Tuning the minimum direct gap of Mg3ZnO4 (P4/mmm) by strain along [001] under uniaxial stress

We ask at which strain along [001] under uniaxial stress the minimum direct gap of Mg3ZnO4 (P4/mmm) reaches 3.406 eV, within 0.010 eV, and answer with PBE calculations in FLEUR. Runs are available at -3.6, -2.4, -1.2 and 0 % and at no other setting.

The search begins at −3.6 %, which gives 3.509 eV. With the first run at an end setting already too high, the search continues in the one direction left open. It tries −2.4 % and obtains 3.442 eV. Drawing a straight line through the last two results places the target near −1.8 %. We take −1.2 %, the nearest setting we can use, and obtain 3.373 eV. The search ends without a suitable setting. The target of 3.406 eV lies between the results for −2.4 % and −1.2 %, which are neighbours, but neither falls within the tolerance. The closest is −1.2 %, with 3.373 eV, and a straight line between the two results reaches the target at about −1.8 %.

The following table records all runs of this study in the sequence in which we perform them.

```
strain (%)  minimum direct gap (eV)
−3.6                          3.509
−2.4                          3.442
−1.2                          3.373
```